## Matching a wanted ionisation energy within a set of sheets that contain tungsten

Among 8 sheets that contain tungsten, one with an ionisation energy of 4.84 eV, within 0.02 eV, is sought. Calculations with r2SCAN+rVV10 in VASP 6.6.1 are run one candidate at a time. The table below shows the band gap for each candidate. The values come from earlier calculations.

```
candidate          form  band gap (eV)
WS2            3 layers          1.392
WMoTe4     single layer          1.171
WMoSe4     single layer          1.594
Ag2WSe4    single layer          1.316
WTe2           3 layers          1.104
W2Te3S     single layer          1.216
WSe2           2 layers          1.552
WMoTe3Se       2 layers          1.181
```

Among sheets that contain tungsten, a larger band gap mostly goes with a higher ionisation energy. This follows from earlier results and guides the search. W2Te3S is the first candidate. It gives 4.95 eV. This is too high, so the next candidate has a smaller band gap: WMoTe4, with 1.171 eV. It gives 4.98 eV. The result for WMoTe4 went the wrong way. The band gap is clearly not the only factor. The search goes on. Since the value is too high, we move to a smaller band gap. The candidate is WTe2 (1.104 eV), which gives 4.84 eV. The value fits the target within the tolerance. The search ends after three runs.